Screening sheets that contain chlorine for a target electron affinity

Among 10 sheets that contain chlorine, one with an electron affinity of 4.08 eV, within 0.20 eV, is sought. The electron affinity is obtained with r2SCAN in VASP 6.6.1, one candidate per run. Geometries come from a prior relaxation with PBE+D3(BJ). Earlier calculations provide the band gap of all candidates. They are collected in the table below.

| candidate | form | band gap (eV) |
|---|---|---|
| MnPbI2Cl2 | 2 layers | 2.9 |
| VClO | 2 layers | 0.1 |
| VCl3 | 2 layers | 0.6 |
| CdCl2 | 4 layers | 4.3 |
| ZrNCl | single layer | 2.2 |
| MgCdCl4 | 2 layers | 4.8 |
| NaBiCl4 | 2 layers | 3.1 |
| AlClO | 3 layers | 6.7 |
| LiGaCl4 | 3 layers | 3.8 |
| MgCl2 | single layer | 7.0 |

The candidates are sheets that contain chlorine. For such sheets that contain chlorine, earlier results link a larger band gap with a smaller electron affinity in most cases. The choice relies on this link.

The search starts with LiGaCl4, which gives 4.35 eV. Above target. Next is CdCl2, chosen for its larger band gap (4.3 eV), with the result 4.07 eV. This crystal meets the target, which ends the search.